Which of 14 crystals of four elements has an effective electron mass of 0.18 mₑ, within 0.02 mₑ? To find out, we calculate the effective electron mass with PBE+D3(BJ) in CP2K 2026.2, one candidate at a time. For each candidate, the band gap is known from previous calculations. These values are collected here.

| candidate | structure | band gap (eV) |
|---|---|---|
| Rb4SrSe2F2 | P4/mmm | 1.020 |
| Si2Ge3SnN8 | Pm | 2.226 |
| Cd3HgSe2S2 | Pmm2 | 0.306 |
| BaSrCl2F2 | Imma | 5.649 |
| Lu4MgHgS8 | F-43m | 0.821 |
| Al3InSbAs3 | Ima2 | 0.639 |
| Bi4S4ICl3 | Pm | 1.452 |
| MgZn2CdSe4 | Cm | 1.186 |
| MgZn5Te3Se3 | P3m1 | 0.657 |
| Cs2LiAgCl4 | P4mm | 2.581 |
| MgAg2GeS4 | I-4 | 1.163 |
| SrAl2B2S7 | R32 | 2.400 |
| NaLaSO | P4/nmm | 3.203 |
| CsSbH2O4 | P2_1 | 2.669 |

Our choice was guided by earlier results for crystals of four elements, which show that those with a larger band gap mostly also have a larger effective electron mass. We begin the search with BaSrCl2F2 and obtain an effective electron mass of 0.56 mₑ. This is too high, so we next take a crystal with a smaller band gap: CsSbH2O4, whose band gap is 2.669 eV. It gives 0.64 mₑ. Against the rule of thumb, CsSbH2O4 takes us further from the target. The band gap is clearly not the whole story, but the search goes on. Since we are above the target, we look for a smaller band gap. For Cd3HgSe2S2 it is 0.306 eV, and the result is 0.04 mₑ. A straight line through the last two results puts the target at a band gap of about 0.857 eV. Of the candidates left, Lu4MgHgS8 comes nearest, with 0.821 eV, and it gives 0.18 mₑ. That matches the target of 0.18 mₑ, and so this crystal is the one sought. The search took four runs in total.